Using VASP 6.6.1 with PBE, I looked for the thickness of a film with (110) faces at which the minimum direct gap of PbTe (rock salt) came to 0.721 eV, allowing a deviation of 0.020 eV. The crystal structures had been relaxed with LDA before these calculations. Only the settings 4.5, 9, 13.5 and 18.1 Å were available for runs, so I could not check anything in between.

My first run was at 9 Å. It gave 0.906 eV. The value was above the target, but a single run gave no direction, so I tried 13.5 Å as well. That gave 0.777 eV. Still not far enough, though the direction was right, so I continued to 18.1 Å. That gave 0.708 eV. Since that was close enough to 0.721 eV, no further runs were needed.

Here are all the runs described above, in the order I ran them:

| thickness (Å) | minimum direct gap (eV) |
|---|---|
| 9 | 0.906 |
| 13.5 | 0.777 |
| 18.1 | 0.708 |